At which strain along [111] under uniaxial stress does GaP (zinc blende) reach a mean nearest-neighbour distance of 2.3914 Å, within 0.0006 Å? We answer this with PBE calculations in CP2K. Runs can only be done at -0.75, 0, +0.75 and +1.5 %.

First, at 0 %: 2.3887 Å. It is known that stretching a crystal usually moves its atoms apart. As the current value is too low, the search moves to +1.5 % and obtains 2.3918 Å. The target of 2.3914 Å is thus met within the tolerance after two runs.